**Searching crystals that contain thallium for a target mean nearest-neighbour distance**

Which of 16 crystals that contain thallium has a mean nearest-neighbour distance of 2.896 Å, within 0.050 Å? We answer this by calculating one candidate at a time with PET-MAD-S 1.6 in UPET.

We already know the mean atomic mass of all candidates, as listed here.

```
candidate	mean atomic mass (u)
TlCl (rock salt)	119.91
CsTlBr2 (P-3m1)	124.27
TlBiCl4 (Cmmm)	92.53
Na8Tl2Br2Cl3F5 (Pm)	47.69
CsTlCl2 (P-3m1)	102.05
ScTl4AgH8 (Cmmm)	69.89
Tl3GeF7 (P4/mbm)	74.43
CsTlBrF2 (Imm2)	91.04
SrTl2PbI6 (C2/m)	146.50
TlCdI3 (Cmcm)	139.50
Tl4Br3Cl (Cmmm)	136.59
K2TlWF6 (Fm-3m)	58.04
Mg2AlTlI8 (Cmmm)	107.93
TlAuPd2 (Pm-3m)	153.55
AlTlSbP (P3m1)	96.02
TlHgCl3 (cubic perovskite)	102.26
```

Earlier results for crystals that contain thallium show that those with a higher mean atomic mass mostly have a larger mean nearest-neighbour distance. This guides the choice of the next candidate.

We start with AlTlSbP and obtain a mean nearest-neighbour distance of 2.583 Å. That is too low, so a crystal with a higher mean atomic mass is next: TlCl, with a mean atomic mass of 119.91 u. It gives 3.219 Å. The last two results, on a straight line, point to a mean atomic mass of roughly 107.78 u. Among those left, Mg2AlTlI8 is closest (107.93 u). Result: 2.885 Å. Hence this crystal is the one we set out to find, and the search ends.